The task: find the biaxial strain in the (010) plane at which W3Si4Ge2 (Fmm2) has a density of 10.452 g/cm³, give or take 0.030 g/cm³. Each trial is a PET-MAD-S 1.6 calculation run in UPET 0.3.1. Only the settings -1.6, -0.8, 0, +0.8 and +1.6 % are open to us, so we work with these.

At −1.6 %, the first calculation gives 11.045 g/cm³.

So far the result is too high. Here it helps that stretching a crystal usually lowers its density. Following that, we move to 0 %, which gives 10.735 g/cm³.

From the last two results, a straight line suggests about +1.46 %. So we try +1.6 %, the nearest available setting. The result is 10.451 g/cm³.

The result falls within the tolerance, so the search is finished after three runs.